Among 14 crystals that contain zirconium, we look for a volume per atom of 11.699 Å³ within 0.500 Å³. Candidates are run one after another with PBEsol in Quantum ESPRESSO. Each candidate's mean atomic mass is known beforehand and given below.

```
candidate	structure	mean atomic mass (u)
ZrHf3O8	Pm-3m	62.89
Zr2CoSi2	C2/m	59.51
ZrCo6Si3Ge3	P-6m2	57.46
ZrTiTaAl5	P4/mmm	56.87
Li2ZrN2	P-3m1	26.62
ZrPb4O6	R-3c	92.37
ZrHfGe2O8	Amm2	45.25
ZrTaC2	P4/mmm	74.05
Zr2Hf3NO4	R3m	79.59
Zr2HfTiN4	Pmm2	58.10
ZrO2	fluorite	41.07
CaZrAu2S4	Pc	81.69
ZrNb3O8	Cmmm	41.49
Ca4Zr3HfTe12	P-1	107.18
```

The choice is guided by earlier results for crystals that contain zirconium: where the mean atomic mass is higher, the volume per atom is mostly larger as well.

The first candidate is ZrHf3O8, with a volume per atom of 10.662 Å³. Since the result falls short, the next pick has a higher mean atomic mass: ZrTaC2 at 74.05 u, yielding 11.719 Å³. With this result, the crystal that was looked for is found after two runs.